Screening crystals that contain molybdenum by bulk modulus

We look for a bulk modulus of 163.7 GPa, within 7.0 GPa, among 12 crystals that contain molybdenum. One crystal is calculated at a time. The method is PET-OMAD-S, and the program is UPET 0.3.1.

Previously calculated values of the formation energy are shown below. Each row is one candidate.

| candidate | formation energy (eV/atom) |
|---|---|
| NbWMo2 (P2/m) | -0.048 |
| Nb2PtIrMo4 (Pm) | -0.216 |
| TiMoCN (R3m) | -0.871 |
| WMo3N4 (P-3m1) | -0.536 |
| TiAlMo2 (P4/mmm) | -0.069 |
| V2MoB6 (R-3m) | -0.633 |
| Nb5MoN6 (Amm2) | -1.179 |
| NbMo3N4 (P-3m1) | -0.756 |
| RuMoGe2 (P2_1) | -0.249 |
| LiTa2Mo (Heusler) | 0.184 |
| TiMoC2 (P4/mmm) | -0.491 |
| NbMo2 (I4/mmm) | -0.100 |

Among crystals that contain molybdenum, a higher formation energy usually goes with a lower bulk modulus. The search uses this to pick the next candidate.

The first crystal tried is NbWMo2, with a bulk modulus of 242.1 GPa.

This lies above the target. Next is LiTa2Mo, whose formation energy is higher, at 0.184 eV/atom. Its result is 168.3 GPa.

The search is complete after two runs. This crystal meets the target.